This section looks for one among 11 crystals of space group R32 with a degree of spin polarisation near the Fermi level of 87 %, within 2 %. Candidates are calculated one at a time with PBEsol in GPAW 26.7.0.

The mean atomic mass is already known for all candidates. It is given in the table below.

<table>
<tr><th>candidate</th><th>mean atomic mass (u)</th></tr>
<tr><td>CaHfFe2O6</td><td>42.6</td></tr>
<tr><td>BaFe2SnO6</td><td>46.4</td></tr>
<tr><td>SrHfFe2O6</td><td>47.4</td></tr>
<tr><td>V2In3As3</td><td>83.9</td></tr>
<tr><td>BaHfFe2O6</td><td>52.4</td></tr>
<tr><td>V2Ga3As3</td><td>67.0</td></tr>
<tr><td>BaHfTi2O6</td><td>50.8</td></tr>
<tr><td>Cr3Mo3Pb2</td><td>107.3</td></tr>
<tr><td>LaRu2SbO6</td><td>55.9</td></tr>
<tr><td>BaTi3O6</td><td>37.7</td></tr>
<tr><td>Co5Pd</td><td>66.8</td></tr>
</table>

The choice is guided by earlier results. For crystals of space group R32, those with a higher mean atomic mass mostly show a lower degree of spin polarisation near the Fermi level.

The first candidate is BaHfTi2O6. Its degree of spin polarisation near the Fermi level comes out as 36 %.

This falls short of the target. The next crystal, BaTi3O6, has a lower mean atomic mass of 37.7 u. Its result is 88 %.

This crystal fits. Two runs were made in all.